This page follows a search among 16 crystals of four elements for a band gap of 4.17 eV, within 0.20 eV. Each candidate gets its own r2SCANh calculation in VASP. We take the structures from an earlier relaxation with PBEsol.

The following table gives the mean atomic mass, known in advance, for each candidate.

```
candidate           mean atomic mass (u)
TaVIn2O8 (Amm2)                     49.1
Al8SbAsP6 (R3m)                     37.4
NaLaTi2O6 (P4/mmm)                  35.4
LiLaTi2O6 (Amm2)                    33.8
GaCdSbS4 (I-4)                      61.7
BaCaLi2Sb2 (P-3m1)                  72.5
AlInCu2Se4 (I-4)                    73.1
ZrHf2TiO8 (P-42m)                   52.0
MgScS2I (I-4m2)                     52.1
Ba2TiSnO6 (Fm-3m)                   53.7
Sr2HfTiO6 (P4/m)                    49.8
GaIn4Sb3As2 (Imm2)                 104.4
ScAlGa2N4 (Pm)                      33.4
BaMnAsF (P4/nmm)                    71.5
Al2GaAsP2 (P3m1)                    43.4
ScAlGa2O6 (R3)                      30.7
```

Earlier results for crystals of four elements show that those with a higher mean atomic mass mostly have a smaller band gap. We use this to guide the choice.

1. The first candidate is NaLaTi2O6, and its band gap comes out as 3.25 eV.
2. Too low, so we pick ScAlGa2O6, with a lower mean atomic mass of 30.7 u, and get 5.62 eV.
3. Fitting a straight line to the last two results gives about 33.6 u for the mean atomic mass. The closest candidate left is LiLaTi2O6 (33.8 u), which yields 3.65 eV.
4. Since the value is too low, we try ScAlGa2N4, which has a lower mean atomic mass (33.4 u). It gives 3.98 eV.

So this crystal is the one we look for, found after four runs.